Finding the biaxial strain in the (001) plane at which Na2Se (antifluorite) reaches a set band gap

Using PBE+D3(BJ) in CP2K, I search for the biaxial strain in the (001) plane that gives Na2Se (antifluorite) a band gap of 1.858 eV, with a tolerance of 0.009 eV. The workflow only runs at a fixed set of settings, so I can choose among 0, +1, +2 and +3 % and no other values.

At 0 %, the first calculation yields 2.037 eV. Because the first run, at the end of the range, gave a value that was too high, I could only move in one direction. I chose +1 % and obtained 1.977 eV. A straight line through the last two runs reaches the target at about +3.0 %. The nearest available setting is +3 %, which gives 1.858 eV. With that, the target is met and no further runs are needed.